This entry searches 13 crystals that contain aluminium for one whose maximum zone-centre phonon frequency without LO shift is 252.09 cm⁻¹ to within 20.00 cm⁻¹. Candidates are calculated one after another with SevenNet-l3i5, using SevenNet.

Already known for all of them, the mean atomic mass is shown in the following table.

\begin{tabular}{lr}
\hline
candidate & mean atomic mass (u) \\
\hline
Nb5Al2C3 (R-3m) & 55.5 \\
Hf3Nb3Al6C10 (P-3m1) & 49.8 \\
AlN (wurtzite) & 20.5 \\
AlIn4Sb5 (R3m) & 109.5 \\
AlCoNiRe (P4mm) & 82.7 \\
AlFeN2O8 (C2) & 19.9 \\
AlCo2Ag2P (P3m1) & 65.3 \\
Lu2YAl3O9 (Cmmm) & 44.3 \\
Al4Ni3Pt (Pm) & 59.9 \\
VAl3N (Pm-3m) & 29.2 \\
BaAl4 (I4/mmm) & 49.1 \\
MnAl4NiIr2 (Cmmm) & 75.7 \\
Al3InSb3As (R3m) & 79.5 \\
\hline
\end{tabular}

Earlier results for crystals that contain aluminium point to a tendency for the maximum zone-centre phonon frequency without LO shift to be lower when the mean atomic mass is higher, and the search makes use of this.

First to be calculated is Al3InSb3As, which comes out at 305.25 cm⁻¹.

As the result is too high, the search moves to a higher mean atomic mass and takes AlCoNiRe (82.7 u), which comes out at 355.75 cm⁻¹.

The rule of thumb fails for AlCoNiRe, whose result lies further from the target than before. Evidently the mean atomic mass is not the only factor, and the search proceeds. Since the result lies above the target, the next candidate should have a higher mean atomic mass. The crystal AlIn4Sb5, with 109.5 u, gives 255.49 cm⁻¹.

This result lies within the tolerance, and the crystal is the one sought.